The question is at what uniaxial strain along x the pressure of BN (wurtzite) reaches 8.52 GPa, to within 0.50 GPa. It is answered by calculations with LDA in the unnamed code. Runs can only be done at -3, -2.4, -1.8, -1.2 and −0.6 %. Nothing in between is available.

A first calculation at −1.2 % comes out at 4.96 GPa. Because stretching a crystal lowers the pressure in it, and the current value is too low, −1.8 % is the setting to try next. It gives 7.57 GPa. Right direction, too short a step. Moving on to −2.4 % gives 10.28 GPa. Search ends without a match. The target of 8.52 GPa falls between the results for −2.4 % and −1.8 %, adjacent settings, and both miss by more than the tolerance. Best available: −1.8 %, giving 7.57 GPa. Linear interpolation puts the target at roughly −2.01 %.